Finding a crystal with a given effective hole mass among crystals of three elements

The task: find one of 13 crystals of three elements whose effective hole mass is 0.33 mₑ, within 0.07 mₑ. We calculate candidates one by one with r2SCAN+D3(BJ) in VASP. Earlier work gives us the band gap for all candidates. The table collects them.

```
candidate	structure	band gap (eV)
Bi2Te2Se	R-3m	0.5
Mo4Se3S5	Cm	0.9
Mo2TeSe3	Imm2	0.9
Ga4TeSe3	Cm	1.1
Al4Sb3As	P-43m	1.2
GaIn7Se8	Cm	0.8
LiAuCl2	R-3m	1.2
Si3GeO8	P3	5.4
Al2Ge4O11	P-1	2.9
ZnSn3O4	I4mm	1.5
GaIn3Te4	Pm	0.6
ZnSnO2	P4/nmm	1.5
In2TeSe	C2/m	0.9
```

For crystals of three elements, earlier results link the two properties: when the band gap is larger, the effective hole mass is mostly larger. We choose candidates with this in mind.

The first candidate is ZnSnO2. Its effective hole mass comes out as 0.60 mₑ.

The result lies above the target. The next candidate needs a smaller band gap. We take Ga4TeSe3 (1.1 eV) and get 0.30 mₑ.

This crystal meets the target. No further calculation is needed.